Here we search for the thickness of a film with (11-20) faces that gives TaPbSe2 (P-6m2) a work function of 4.37 eV, within 0.02 eV, using LDA in VASP. The choice is limited to 5.1, 6.8, 8.5 and 10.2 Å, the only settings at which runs can be made.

The search begins at 10.2 Å, which gives 4.31 eV.
The first result, taken at an end of the range, was too low. That leaves settings on one side only, so we go on with 8.5 Å, which yields 4.37 eV.
That is close enough to 4.37 eV, so we stop.